The share of Cd replaced by Zn is sought at which Cd4Te2SeS (Amm2) has a volume per atom of 27.112 Å³, within 0.300 Å³, using calculations with PBEsol in VASP. Calculations are available only at 0, 25, 50, 75 and 100 %.

The first run, at 25 %, gives 28.606 Å³.

This is too high, and a single run does not show which way to go, so a second run is made at 50 %. It gives 27.077 Å³.

The result meets the target of 27.112 Å³ within the tolerance, so the search stops here.

An interpolation between the runs places exactly 27.112 Å³ at about 49.4 %.